### Finding the pressure that gives TiAl3CuPt (Amm2) a chosen lattice parameter a

The task is to find the pressure at which the lattice parameter a of TiAl3CuPt (Amm2) reaches 3.881 Å, within 0.003 Å. We answer this with PBEsol calculations in VASP 6.6.1. The workflow can run calculations only at 0, 1.5, 3 and 6 GPa.

We start at 0 GPa and obtain 3.896 Å. The current value is too high. Since pressure usually shortens the lattice parameters, the next setting has to lie on the side that corrects this, which is 1.5 GPa. It gives 3.882 Å. Since this is close enough to 3.881 Å, within the tolerance, no further runs are needed. The search took two runs in total.